**Finding the biaxial strain in the (0001) plane that gives Hf5Se4S6 (P3m1) the wanted in-plane stress**

This page tracks a search: what biaxial strain in the (0001) plane brings the in-plane stress of Hf5Se4S6 (P3m1) to −2.8 GPa, to within 0.3 GPa? The calculations use SevenNet-0+D3(BJ) in SevenNet. We pick the answer from -2, -1, +1 and +2 %, because those are the only settings we can run.

We start at +2 % and get 2.7 GPa. So far the result is too high. We know that more stretching needs more tensile stress, so the next run uses +1 % and gives 1.4 GPa. A straight line through the last two runs reaches the target at about −2.2 %. The nearest available setting is −2 %, which gives −3.0 GPa. That is within the tolerance, so no further runs are needed.